**KMgAs (P4/nmm): setting the lattice parameter c by share of As replaced by Sb**

The task is to find the share of As replaced by Sb at which the lattice parameter c of KMgAs (P4/nmm) reaches 7.982 Å, within 0.020 Å. We answer this with PBEsol calculations in GPAW. The settings we are able to run are 0, 25, 50, 75 and 100 %, and no others.

We start at 0 % and get 7.725 Å. The first run used the setting at one end of the range, and its result was too low. That leaves only the settings on one side, so the next run uses 50 %, which gives 7.982 Å. That falls within the tolerance, so the search is finished.